For AlGaTe2 (single layer), the biaxial strain in its plane is sought at which the mean nearest-neighbour distance equals 2.5685 Å to within 0.0010 Å. The mean nearest-neighbour distance is calculated with PBEsol using Quantum ESPRESSO. It should be recorded that runs were possible at -1.6, -0.8, 0, +0.8 and +1.6 % and at no other settings.

The first run, at −1.6 %, gave 2.5616 Å. The present result is too low, and because stretching a crystal usually moves its atoms apart, the appropriate side of the range is clear. The next run, at 0 %, returned 2.5715 Å. The last two results, joined by a straight line, indicate roughly −0.48 %. At −0.8 %, the closest setting, the result was 2.5661 Å. No available setting gives a result within the tolerance. The two settings on either side of the target of 2.5685 Å are −0.8 % and 0 %, and the closer of them is −0.8 %, which gave 2.5661 Å. Linear interpolation between their results indicates a setting of about −0.44 %.

The table below records each of these runs in the sequence in which it was performed.

| strain (%) | mean nearest-neighbour distance (Å) |
|---|---|
| −1.6 | 2.5616 |
| 0 | 2.5715 |
| −0.8 | 2.5661 |